To find the pressure that gives AlPt (P2_13) a lattice parameter a of 4.8336 Å within 0.0040 Å, I ran r2SCAN calculations in VASP. Runs are possible only at 0, 3, 6, 9 and 12 GPa.

At 0 GPa, the first run gives 4.8776 Å. The value so far is too high. Since pressure usually shortens the lattice parameters, the next run was 3 GPa, which gave 4.8547 Å. The linear estimate from the last two runs is about 5.8 GPa. The closest setting available is 6 GPa, giving 4.8332 Å. This meets the target of 4.8336 Å within the tolerance, and the search stops after three runs.